The task is to find the strain along [001] under uniaxial stress at which Ca3Pb (Cu3Au type) has a volume per atom of 32.65 Å³, to within 0.03 Å³. I use PBE in SIESTA for the runs. Calculations can be run at -1.6, -0.8, 0, +0.8 and +1.6 %, but not at values in between or beyond these.

The run at 0 % comes first and gives 32.76 Å³. At this point the result was too high. It is known that stretching a crystal usually gives it more volume, so the next run used -1.6 % and gave 32.51 Å³. From the last two runs, a linear estimate gives roughly -0.70 %. I use -0.8 %, as close as the settings allow, and get 32.63 Å³. This result is close enough to the target of 32.65 Å³, and I end the search after three runs.